Progress on finding the pressure that gives GaInSbAs (Cm) the wanted density

For GaInSbAs (Cm) we set out to find the pressure at which its density reaches 5.70 g/cm³, within 0.01 g/cm³, by calculation with r2SCAN in VASP. Only the settings 0, 0.5, 1, 1.5 and 2 GPa were available for runs, and no values between them have been computed.

The search opened with a run at 1 GPa, which gave 5.61 g/cm³.

Since pressure raises the density, and the value found so far was too low, the search shifted to 1.5 GPa, where the result was 5.65 g/cm³.

A straight line through the last two runs reaches the target at about 2.12 GPa. The nearest available setting is 2 GPa, and the run there gave 5.70 g/cm³.

This lies within the tolerance, so the search ended here after three runs.